The goal is a volume per atom of 32.90 Å³, within 0.60 Å³. The candidates are 13 crystals of four elements. We compute them one by one using MACE-MPA-0 in MACE. Each candidate comes with a known mean atomic mass. The table shows these values.

| candidate | structure | mean atomic mass (u) |
|---|---|---|
| Sn2Pb2Te3Se | Pmmm | 139 |
| HfV2SiC2 | P3m1 | 55 |
| SrZrSeO2 | P4/mmm | 58 |
| Y4Hf3SnO14 | R-3m | 56 |
| Zr2SiGeO8 | I-4 | 34 |
| TiNbCN | I-4m2 | 42 |
| NaLiFe2Sb2 | P4mm | 64 |
| VMoSiGe3 | Cm | 65 |
| SrZn2SbAs | P3m1 | 83 |
| NiRu2SiGe2 | P3m1 | 72 |
| NaLaRu2O6 | P4/mmm | 46 |
| Al5Sb2AsP2 | C2 | 52 |
| Mn2CoNiSb2 | R3m | 79 |

Among crystals of four elements, earlier results link the two properties. A higher mean atomic mass mostly comes with a larger volume per atom. That guides the next choice. We calculate NaLaRu2O6 first and get 12.50 Å³. Too low. We move to Sn2Pb2Te3Se, whose mean atomic mass is higher at 139 u. That gives 32.86 Å³. That result falls inside the tolerance. The search ends here with this crystal, after two runs.